Among 15 crystals that contain strontium, we look for one whose Young's modulus is 249.14 GPa, allowing 8.00 GPa. Each candidate's Young's modulus is calculated in turn using SevenNet-l3i5 in SevenNet. From earlier calculations, the formation energy of each candidate is already known, and the values are listed below.

```
candidate,formation energy (eV/atom)
BaSr2HfTi2O9 (P-3m1),-3.196
SrCa3Al6O13 (R3m),-3.039
Sr2AlBiO6 (P4/mmm),-2.163
SrCaH4 (Pmn2_1),-0.529
SrSbP (P4/nmm),-0.713
BaSrCuO3 (Imm2),-2.000
BaSr2Hf3O9 (P4/mmm),-3.372
Ba2SrSn3O9 (Cmmm),-2.180
SrZnO2 (R-3m),-2.004
Sr2HfTiN4 (C2/m),-1.277
SrTiO3 (cubic perovskite),-3.144
SrHf2PbO6 (Fm-3m),-2.957
Ba5SrGaBiO2 (Pmm2),-1.382
SrMgC2O6 (Pmc2_1),-2.099
SrSc2HfGe2 (I4mm),-0.465
```

For crystals that contain strontium, earlier results indicate that the formation energy and the Young's modulus mostly move in opposite directions, with a higher formation energy going with a lower Young's modulus. We let this guide the search.

1. The first candidate is SrSbP, whose Young's modulus comes out at 32.42 GPa.
2. The result is too low, so we pick SrTiO3, which has a lower formation energy of −3.144 eV/atom. Its calculation gives 249.12 GPa.

This is the crystal we were looking for, so the search ends here after two runs.